TaNb2VO10 (Pm): finding the biaxial strain in the (001) plane that gives a chosen density

The question here is at which biaxial strain in the (001) plane the density of TaNb2VO10 (Pm) reaches 5.171 g/cm³, within 0.007 g/cm³. We answer it with PBEsol calculations in VASP 6.6.1. The calculations are restricted to the following settings: -2.25, -1.5, -0.75 and 0 %.

At -2.25 %, the starting point, the result is 5.258 g/cm³. Because stretching a crystal usually lowers its density, a result that is too high tells us which side of the range to try next. We therefore choose -1.5 % and obtain 5.213 g/cm³. From a straight line through the latest two values, the target falls at roughly -0.80 %. Running the nearest setting, -0.75 %, gives 5.168 g/cm³. This lies within the tolerance, which completes the search.